## Searching among crystals of space group P3m1 that contain sulfur for a crystal with a set density

The task is to find, among 9 crystals of space group P3m1 that contain sulfur, one with a density of 5.32 g/cm³ to within 0.10 g/cm³. I run PBE+D3(BJ) in the unnamed plane-wave code for one candidate after another. The candidates and their known mean atomic mass are as follows.

```
candidate    mean atomic mass (u)
Ga8Te2Se3S3                    72
Ta3VSeS7                       75
HfReSe2S2                      98
Pt2Te2SeS                     126
NbReSe2S2                      84
HfPtSe3S                      107
VMoSe3S                        69
NbVSe2S2                       61
PtSnSeS3                       81
```

In earlier results for crystals of space group P3m1 that contain sulfur, the density was mostly higher when the mean atomic mass was higher. This guides the search.

For VMoSe3S, the first candidate, the density comes out as 6.12 g/cm³. Above the target. A crystal with a lower mean atomic mass comes next, NbVSe2S2 with 61 u, giving 5.34 g/cm³. This is the crystal I was looking for, so the search ends here.